Calculations with PBEsol in the unnamed plane-wave code were used to find the biaxial strain in the (100) plane that brings the mean nearest-neighbour distance of CdSiAs2 (I-42d) to 2.437 Å within 0.001 Å. Calculations are available only at -1, 0, +1 and +2 %.

The first run, at 0 %, gives 2.430 Å.
It is known that stretching a crystal usually moves its atoms apart. As the value so far is too low, the next run used +1 % and yielded 2.437 Å.
The result agrees with the target of 2.437 Å within the tolerance, so no further runs were made.